**Setting the volume per atom of KLaTi2O6 (I-42m) by variation of biaxial strain in the (001) plane**

Calculations with PET-OMat-S, performed in UPET 0.3.1, were used to establish at which biaxial strain in the (001) plane the volume per atom of KLaTi2O6 (I-42m) came to 12.38 Å³ within a tolerance of 0.02 Å³. The calculations were restricted to -0.8, 0, +0.8 and +1.6 %, and no other settings were available.

At +0.8 %, the initial calculation yielded 12.27 Å³. The current value was too low, and because stretching a crystal usually gives it more volume, the search turned to the side this implied. At +1.6 % the result was 12.39 Å³. This met the target of 12.38 Å³ within the tolerance, and no further runs were made. Interpolated between the runs, a value of exactly 12.38 Å³ corresponded to about +1.533 %.